The search concerns TiO2 (I4_1/amd): which share of Ti replaced by Zr gives a lattice parameter a of 3.972 Å, within 0.020 Å? It is carried out with rigid-ion Morse in LAMMPS 22 Jul 2025. Runs can be performed at the following settings only: 0, 25, 50, 75 and 100 %.

A first run at 100 % gives 4.089 Å.
The result from the first run, made at one end of the settings, is too high. The search is thus confined to one side, and 75 % follows. The value obtained is 4.023 Å.
A straight line through the two latest results meets the target at about 56 %. The setting 50 % is taken as nearest and gives 3.971 Å.
This result lies within the tolerance, so no further runs are needed. Total: three runs.